The share of Fe replaced by Mo is to be found at which Fe3Ni2 (C2/m) has a volume per atom of 11.37 Å³, within 0.10 Å³. Calculations are done with PET-OMat-S in UPET. Runs can be performed at the following settings only: 0, 33.3, 66.7 and 100 %.

The search begins at 100 %, which gives 13.71 Å³.

An extreme setting was used first and produced a result above the target. Only one side of the range is left to search. 33.3 % gave 12.04 Å³.

The last two runs, joined by a straight line, point to about 7 %. At 0 %, the nearest available, 11.36 Å³ is obtained.

This is within the tolerance of the target, and the search ends.